**Finding the biaxial strain in the (001) plane that gives Zn2TeS (P-4m2) a chosen volume per atom**

Here the task is to find the biaxial strain in the (001) plane that brings the volume per atom of Zn2TeS (P-4m2) to 23.09 Å³, with a tolerance of 0.04 Å³. The runs are done with PBEsol in VASP 6.6.1. My calculations are limited to the following settings: -1.5, 0, +1.5 and +3 %.

Starting at 0 %, I find 23.36 Å³.

So far the result is too high, and I know that stretching a crystal usually gives it more volume. That points me to -1.5 %. It gives 23.07 Å³. That meets the target 23.09 Å³ within the tolerance, and I stop.